This section determines, by calculation with r2SCAN in the unnamed code, the biaxial strain in the (001) plane that gives NbSbO4 (Pna2_1) a volume per atom of 13.54 Å³ to within 0.02 Å³. At settings other than -1, -0.5, 0, +0.5 and +1 %, no runs could be done.

The calculation at 0 % serves as a starting point and gives 13.63 Å³. The current result is too high, and stretching a crystal usually gives it more volume. This fixes the side on which the next setting is chosen. At −1 % the calculation gives 13.43 Å³. A straight line through the last two runs reaches the target at about −0.45 %. The nearest available setting is −0.5 %, which gives 13.53 Å³. With this value the tolerance is met, and the search is complete.